Screening films with (11-20) faces for a chosen surface energy

Among 10 films with (11-20) faces, I searched for one with a surface energy within 0.10 J/m² of 0.90 J/m², calculating the candidates one at a time with LDA in GPAW 26.7.0. Earlier calculations give the mean nearest-neighbour distance of all candidates, as listed below.

| candidate | crystal structure | film | mean nearest-neighbour distance (Å) |
|---|---|---|---|
| Si2GeSnC2(11-20) | P3m1 | 5.2 Å | 1.9526 |
| ZrB2(11-20) | P6/mmm | 6.3 Å | 1.9731 |
| TlBiTeSe(11-20) | R3m | 6.5 Å | 2.8094 |
| AlP(11-20) | NiAs type | 7.2 Å | 2.4345 |
| Ga2AsP(11-20) | P3m1 | 7.8 Å | 2.3462 |
| TaNbC2(11-20) | R-3m | 4.7 Å | 2.1456 |
| AlGaSbAs(11-20) | P3m1 | 8.3 Å | 2.4615 |
| CrAgTeSe(11-20) | R3m | 7.5 Å | 2.5057 |
| AlInAsP(11-20) | R3m | 4.0 Å | 2.3706 |
| InAs(11-20) | wurtzite | 6.4 Å | 2.5929 |

I relied on a trend seen in earlier results for films with (11-20) faces: where the mean nearest-neighbour distance is larger, the surface energy mostly falls.

I started with TlBiTeSe(11-20), which gives 0.56 J/m².

Too low, so I looked for a smaller mean nearest-neighbour distance and took InAs(11-20) (2.5929 Å). The result is 0.62 J/m².

That is too low, so I turned next to a crystal with a smaller mean nearest-neighbour distance: AlGaSbAs(11-20), whose mean nearest-neighbour distance is 2.4615 Å. It gives 0.64 J/m².

Since the result is too low, the next candidate has a smaller mean nearest-neighbour distance. I chose AlP(11-20) (2.4345 Å), which gives 0.93 J/m².

This crystal meets the target of 0.90 J/m², and I ended the search here.